At what biaxial strain in the (0001) plane does the in-plane stress of TiAl3C3 (P6_3/mmc) come to -10.425 GPa, to within 0.900 GPa? I looked for it with PBE, run in VASP 6.6.1. Any run would have to use one of -2, -1, +1 and +2 %.

I started at +1 %. That gives 4.307 GPa.

Right now the value is too high. Since more stretching needs more tensile stress, I moved to -2 %. The value there is -9.866 GPa. That is within the tolerance, so the search stops here.